Target: a maximum zone-centre phonon frequency without LO shift of 273.2 cm⁻¹, within 5.0 cm⁻¹. Candidates: 14 crystals of space group P3m1 that contain selenium. Method: PBEsol in GPAW, one candidate per run.

The table lists the volume per atom of every candidate, taken from earlier calculations.

| candidate | volume per atom (Å³) |
|---|---|
| ZnCd2SeS2 | 23.81 |
| Zn3Te2Se | 25.95 |
| CdHg2Te2Se | 32.46 |
| Cd4TeSeS2 | 27.61 |
| Zn4TeSeS2 | 22.02 |
| Zn4TeSe3 | 23.69 |
| Zn2Hg2SeS3 | 23.09 |
| ZnCdHgSe3 | 26.39 |
| MnCdSe2 | 26.25 |
| Cd3HgSe2S2 | 26.52 |
| Hg4Se3S | 28.20 |
| MgZnCdSe3 | 25.44 |
| MgCdSe2 | 27.08 |
| Hg4TeSeS2 | 28.57 |

Among crystals of space group P3m1 that contain selenium, a larger volume per atom has mostly gone with a lower maximum zone-centre phonon frequency without LO shift in earlier results. The search uses this as a guide.

The first candidate is Cd3HgSe2S2. Its maximum zone-centre phonon frequency without LO shift comes out as 284.5 cm⁻¹.

Above target, so the next candidate is MgCdSe2, with a larger volume per atom of 27.08 Å³. It gives 270.7 cm⁻¹.

With 270.7 cm⁻¹, MgCdSe2 meets the target. The search ends after two runs.